## Looking for the right ionisation energy among films with (110) faces

Here the goal is an ionisation energy of 4.98 eV, to within 0.20 eV, and the candidates are 9 films with (110) faces. Using PBEsol in SIESTA, we calculate them one at a time. These calculations start from structures that had already been relaxed with another method, PBE. Previous calculations provide a starting point: the band gap of each candidate, shown here.

| candidate | crystal structure | film | band gap (eV) |
|---|---|---|---|
| Al2O3(110) | C2/m | 8.6 Å | 3.124 |
| NbBO4(110) | I4_1/amd | 6.7 Å | 2.604 |
| TiC(110) | zinc blende | 6.7 Å | 0.334 |
| ScN(110) | rock salt | 6.4 Å | 0.900 |
| GaP(110) | zinc blende | 15.6 Å | 1.082 |
| In2Ge2O7(110) | C2/m | 16.0 Å | 1.321 |
| GaAs(110) | zinc blende | 4.1 Å | 1.610 |
| CsTlICl(110) | P4mm | 10.5 Å | 2.955 |
| TlAs(110) | zinc blende | 9.0 Å | 0.319 |

For films with (110) faces, earlier results show that band gap and ionisation energy tend to rise together: a larger band gap mostly means a higher ionisation energy. We use this to pick the next candidate. TiC(110) goes first, and its ionisation energy comes out at 3.39 eV. That is too low, so the next pick has a larger band gap: In2Ge2O7(110), at 1.321 eV. It gives 7.20 eV. A straight line through the last two results puts the target at a band gap of about 0.746 eV. Of the crystals left, ScN(110) comes closest, at 0.900 eV, and it gives 3.30 eV. The linear estimate from the last two results is a band gap of about 1.081 eV. That makes GaP(110), with 1.082 eV, the nearest remaining match, and it gives 5.17 eV. This crystal fits the target of 4.98 eV, and the search ends here.